Below, the pressure is varied for La2Ti3Ag2O10 (I4/mmm) until its density lies within 0.02 g/cm³ of 6.66 g/cm³. The calculations were done in CP2K with LDA. Calculations are available only at the following settings: 0, 2.5, 5, 7.5 and 10 GPa.

The search begins with a run at 7.5 GPa. The result is 6.85 g/cm³. Given that the value is too high and that pressure raises the density, the appropriate next setting is 2.5 GPa. It yields 6.67 g/cm³. That is close enough to the target of 6.66 g/cm³, and the search ends after two runs.